Target: an in-plane stress of 1.6 GPa for Sb2TeSe2 (R-3m), within 0.2 GPa. The biaxial strain in the (0001) plane is varied. Runs use PBE+D3(BJ) in CP2K. Runs are available only at -2, -1, +1 and +2 %.

The search starts at -1 %. The result is -0.9 GPa. The value so far is too low. Since more stretching needs more tensile stress, the next setting is +2 %. It gives 1.6 GPa. That is close enough to 1.6 GPa. Search done after two runs.